Finding the strain along [100] under uniaxial stress that gives Ba2SrTi3O9 (Pmm2) a target transverse strain

I searched for the strain along [100] under uniaxial stress that gives Ba2SrTi3O9 (Pmm2) a transverse strain of -0.37 %, accepting a deviation of 0.04 %. All runs used SevenNet-l3i5+D3(BJ) with SevenNet 0.13.0. It should be said that the calculations are restricted to -1, -0.5, +0.5 and +1 %.

At -0.5 %, the calculation gives 0.19 %.

At this point the result is too high. It is known that a crystal that is stretched in one direction usually shrinks across it, so the search moves to +0.5 %. This gives -0.18 %.

A straight line through the last two runs reaches the target at about +1.01 %. The nearest available setting is +1 %, which gave -0.35 %.

With the result inside the tolerance, the search stops at this point.